At which biaxial strain in the (0001) plane does the density of SiC (P6_3mc) come to 3.156 g/cm³, within 0.006 g/cm³? The search answers this with PET-OMAD-S calculations in UPET. Calculations are available only at -1, -0.5, 0, +0.5 and +1 %.

The first run is at -1 %. It gives 3.274 g/cm³. A result that is too high calls for a change of setting. The change is chosen because stretching a crystal usually lowers its density. -0.5 % is taken next. It yields 3.245 g/cm³. The last two runs define a straight line. It meets the target at about +1.03 %. The next run is at +1 %, the nearest available setting, and gives 3.159 g/cm³. The result matches the target of 3.156 g/cm³ within the tolerance. No further run is needed.